Using VASP 6.6.1 with LAK, we locate the biaxial strain in the (001) plane at which TiPtSiGe (Pmc2_1) reaches a density of 8.525 g/cm³ to within 0.020 g/cm³. The available settings are limited to 0, +1.5, +3 and +4.5 %.

We start at +3 % and obtain 8.399 g/cm³. We know that stretching a crystal usually lowers its density. As the present value is too low, the search continues with 0 % and obtains 8.660 g/cm³. The last two runs define a straight line that meets the target at about +1.6 %. We therefore calculate at +1.5 %, the nearest option, which gives 8.529 g/cm³. This lies within the tolerance of the target, and the search ends here.